Looking through crystals that contain oxygen for the target maximum zone-centre phonon frequency without LO shift

This search covers 14 crystals that contain oxygen. The aim is a maximum zone-centre phonon frequency without LO shift of 1069.1 cm⁻¹, within 20.0 cm⁻¹, calculated with PBEsol in the unnamed plane-wave code, one crystal after another.

Below, the table gives each candidate with its mean nearest-neighbour distance from earlier calculations.

| candidate | structure | mean nearest-neighbour distance (Å) |
|---|---|---|
| Mg2HfSiO6 | R3 | 1.88 |
| Ba2ZnMoO6 | Fm-3m | 2.13 |
| Ca2TaBiO6 | Pmm2 | 2.04 |
| TiGeO4 | P6_3mc | 1.75 |
| VRu2WO8 | Cmmm | 1.93 |
| HfSiO4 | P2 | 1.71 |
| ZrSn2Pb3O9 | Cm | 2.11 |
| BaPdO3 | P6_3/mmc | 2.17 |
| CdTiO3 | R-3 | 1.95 |
| AlIrBi2O6 | P4/mmm | 2.07 |
| CaTiO3 | P4mm | 1.97 |
| Sr2TiSnO6 | I4/m | 2.09 |
| SnPbO3 | cubic perovskite | 2.20 |
| Bi4TeSO4 | Cmmm | 2.52 |

For crystals that contain oxygen, earlier results link a larger mean nearest-neighbour distance to a lower maximum zone-centre phonon frequency without LO shift in most cases. That guides which candidate comes next. The calculation for AlIrBi2O6, our first pick, gives 753.0 cm⁻¹. We need a higher value and turn to TiGeO4, with a smaller mean nearest-neighbour distance of 1.75 Å. It returns 1027.9 cm⁻¹. Below target, so a smaller mean nearest-neighbour distance is next: HfSiO4 (1.71 Å) gives 1067.9 cm⁻¹. That settles it. This crystal is the one sought, found after three runs.